## Adjusting the number of layers to obtain a chosen ionisation energy for SnSe2 (CdI2 type)

The aim is to find the number of layers at which the ionisation energy of SnSe2 (CdI2 type) reaches 6.120 eV, within 0.008 eV. Calculations with LDA in PySCF are used to answer this. Structural relaxation was carried out in advance with PBE+D3(BJ), and the values were calculated for those structures. Runs can be performed at 1, 2, 3 and 4 layers, and at no settings in between.

The search begins at 4 layers, with a result of 5.961 eV. The opening run sat at one end of the available settings, and the value it produced was too low. The remaining candidates all lie on one side, so 3 layers comes next. Its result is 6.029 eV. The direction was correct, but the step fell short. Continuing to 1 layer gives 6.121 eV. The result lies within the tolerance, and the search is complete after three runs.

All runs are collected in the following table in the order in which they were carried out.

| layers | ionisation energy (eV) |
|---|---|
| 4 | 5.961 |
| 3 | 6.029 |
| 1 | 6.121 |